Determination of the biaxial strain in the (0001) plane that yields a prescribed density in GaAuTeSe (R3m)

At which biaxial strain in the (0001) plane does the density of GaAuTeSe (R3m) come to 7.217 g/cm³, within 0.009 g/cm³? This is determined below with PBEsol in VASP. The settings considered here are restricted to -0.5, 0, +0.5 and +1 %.

A first calculation at 0 % gives 7.242 g/cm³. It is known that stretching a crystal usually lowers its density. With the current value too high, the calculation was therefore repeated at +1 %, which yielded 7.152 g/cm³. A linear estimate from the last two runs places the target near +0.28 %. The closest setting available is +0.5 %, and it yields 7.196 g/cm³. The results for 0 % and +0.5 % lie on either side of 7.217 g/cm³, and no other settings are available between them. Since both miss the tolerance, the search is concluded without success. The closer result, 7.196 g/cm³, belongs to +0.5 %, and a linear estimate places the target near +0.27 %.